For Pd4Mo (I4/m), the density is to be brought to 11.769 g/cm³, within 0.010 g/cm³, by varying the biaxial strain in the (001) plane. Calculations with PBEsol in VASP 6.6.1 supply the values. Calculations are available only at 0, +1, +2 and +3 %.

A first calculation at +1 % yields 11.857 g/cm³.

It is established that stretching a crystal usually lowers its density. With the value so far too high, the search continues at +2 %. The result is 11.769 g/cm³. With the target at 11.769 g/cm³, the result falls within the tolerance. The search therefore stops.